The aim is to identify the share of S replaced by Se for which VWS4 (single layer) exhibits a formation energy of -0.616 eV/atom within 0.020 eV/atom. The calculations employ PBEsol as implemented in the unnamed code. Runs could be performed exclusively at 0, 25, 50, 75 and 100 %, and no intermediate settings were considered.

The first run, at 50 %, gives -0.776 eV/atom. The value lies below the target. To establish the direction of change, a second run at 75 % is made, giving -0.699 eV/atom. The result approached the target without attaining it, and the next setting, 100 %, lies further on. It returns -0.621 eV/atom. This falls within the tolerance, and the search is accordingly concluded.